The task in this exercise is to find the pressure that brings the volume per atom of PbBi2Te4 (I-4m2) to 35.861 Å³, to within 0.200 Å³, using PBE as implemented in VASP. Calculations are available only at the following settings: 0, 1.5, 3 and 6 GPa.

A first calculation at 3 GPa returns 34.521 Å³. Physics tells us that pressure lowers the volume per atom. With the current value too low, the search moves to 0 GPa, which gives 37.216 Å³.

Next, a straight line through the two latest points suggests about 1.5 GPa. The nearest available choice, 1.5 GPa, yields 35.742 Å³. That value lies close enough to the target of 35.861 Å³, and the search stops after three runs.